Among 8 crystals with the antifluorite structure, we search for one with a Fermi velocity of 10.1 ×10⁵ m/s, within 0.1 ×10⁵ m/s. Candidates are calculated one at a time with PW91 in FLEUR. Before the calculations, each structure was relaxed with PBEsol. Known values of the mean atomic mass for the candidates:

<table>
<tr><th>candidate</th><th>mean atomic mass (u)</th></tr>
<tr><td>Ga2Cu</td><td>67.7</td></tr>
<tr><td>Al2Pt</td><td>83.0</td></tr>
<tr><td>Mg2Sb</td><td>56.8</td></tr>
<tr><td>Al2Au</td><td>83.6</td></tr>
<tr><td>Rh2P</td><td>78.9</td></tr>
<tr><td>Ir2P</td><td>138.5</td></tr>
<tr><td>Fe2P</td><td>47.6</td></tr>
<tr><td>Mg2Zn</td><td>38.0</td></tr>
</table>

In crystals with the antifluorite structure, earlier results link a higher mean atomic mass mostly to a higher Fermi velocity. This trend guides which candidate comes next.

The first candidate is Mg2Zn, with a Fermi velocity of 9.2 ×10⁵ m/s. This is too low, so a crystal with a higher mean atomic mass is next: Fe2P, at 47.6 u. It gives 3.4 ×10⁵ m/s. Against the rule of thumb, Fe2P moved the result away from the target. The mean atomic mass is not all that counts, and the search goes on. To raise the result, Ir2P is chosen for its higher mean atomic mass of 138.5 u. It gives 10.1 ×10⁵ m/s. The result is within tolerance, and the search ends with this crystal after three runs.